Using PBE in VASP 6.6.1, runs at several settings of the biaxial strain in the (0001) plane are made until the density of GaInAs2 (R3m) lies within 0.010 g/cm³ of 5.174 g/cm³. Calculations are available only at 0, +0.8, +1.6 and +2.4 %.

The first run, at 0 %, gives 5.200 g/cm³.

So far the value is too high. The next setting, +0.8 %, is chosen on the side indicated by the fact that stretching a crystal usually lowers its density, and it gives 5.138 g/cm³. The search ends without a match. Settings 0 % and +0.8 % are neighbours and bracket 5.174 g/cm³, yet both results fall outside the tolerance. The nearest result is 5.200 g/cm³, from 0 %, and a straight line between the two gives the target at roughly +0.34 %.